## Adjustment of the film height of Ta2PdS6 (single layer) by biaxial strain in its plane

The aim is to determine the biaxial strain in its plane for which Ta2PdS6 (single layer) attains a film height of 3.633 Å, within a tolerance of 0.006 Å. The calculations are carried out in CP2K with PBE. Calculations are available only at the following settings: 0, +0.8, +1.6 and +3.2 %.

Starting at 0 %, the value obtained is 3.663 Å. At the extreme setting used first, the value was too high. This leaves only the settings on one side to be tried. The run at +1.6 % gives 3.605 Å. A straight line through the last two runs reaches the target at about +0.83 %. The nearest available setting is +0.8 %, which gives 3.633 Å. This value meets the target of 3.633 Å within the tolerance, which concludes the search.